At which biaxial strain in the (0001) plane does the minimum direct gap of ScGaN2 (R-3m) come to 2.70 eV, within 0.01 eV? We settle this by calculations with PBE in CP2K. Calculations are available only at the following settings: -0.5, 0, +0.5 and +1 %.

At 0 %, the first run gives 2.63 eV.

This is too low, and from one run alone we cannot tell which way to go. A second run at +1 % gives 2.47 eV.

A linear estimate from the last two points puts the target near -0.44 %, so we run at -0.5 %, the closest setting, and obtain 2.70 eV.

That is close enough to the target of 2.70 eV, and the search stops.